# Screening films that contain tantalum for a target density of states near the Fermi level

Our goal is a crystal with a density of states near the Fermi level of 1.4 states/eV per atom, within 0.1 states/eV per atom, among 11 films that contain tantalum. With PBE in Quantum ESPRESSO, we calculate one candidate at a time until we find one.

For every candidate the mean nearest-neighbour distance is known from earlier calculations, and the table below summarises these values.

| candidate | crystal structure | film | mean nearest-neighbour distance (Å) |
|---|---|---|---|
| ZrTa2C3(010) | Immm | 9.1 Å | 2.18 |
| TaNbN2(10-10) | P-3m1 | 5.1 Å | 2.12 |
| Ta2NbC3(001) | Immm | 9.5 Å | 2.17 |
| TaW2N3(10-10) | P-62c | 4.3 Å | 2.12 |
| TiTa2W3(100) | P2/m | 8.4 Å | 2.65 |
| TaW2Mo2(110) | I4/mmm | 4.5 Å | 2.58 |
| ZrTaCN(11-20) | R3m | 6.4 Å | 2.11 |
| TiTaSi4(001) | – | 9 Å, Ta at the surface | 2.56 |
| TaW(110) | CsCl type | 4.6 Å | 2.67 |
| Hf2Ta3C5(110) | I4/mmm | 6.8 Å | 2.20 |
| Ta2NbRu3(110) | P4/mmm | 4.3 Å | 2.59 |

For films that contain tantalum, earlier results suggest that a larger mean nearest-neighbour distance mostly goes with a higher density of states near the Fermi level. This trend helps us decide which candidate to try next.

We start with Ta2NbC3(001), whose density of states near the Fermi level comes out as 0.4 states/eV per atom.

Since we are below the target, the next candidate should have a larger mean nearest-neighbour distance. We choose TiTa2W3(100), whose mean nearest-neighbour distance is 2.65 Å, and get 1.1 states/eV per atom.

Too low. A crystal with a larger mean nearest-neighbour distance should bring us closer, so we try TaW(110) with 2.67 Å, which gives 1.3 states/eV per atom.

This matches the target of 1.4 states/eV per atom, so the search stops after three runs.